This section follows a search for the share of W replaced by Mo at which the volume per atom of WO3 (ReO3 type) equals 14.439 Å³ within 0.010 Å³, using CHGNet 0.3.0 in the chgnet package. It is worth keeping in mind that the runs are limited to a fixed set of settings, namely 0, 25, 50, 75 and 100 %.

A first calculation at 25 % yields 14.375 Å³.

That is too low, and a single run does not show which way to move, so a second run follows at 75 %. It gives 14.274 Å³.

The value moved away from the target, so the next setting is 0 %, on the opposite side. The result is 14.439 Å³.

The result therefore meets the target of 14.439 Å³ within the tolerance, and we end the search.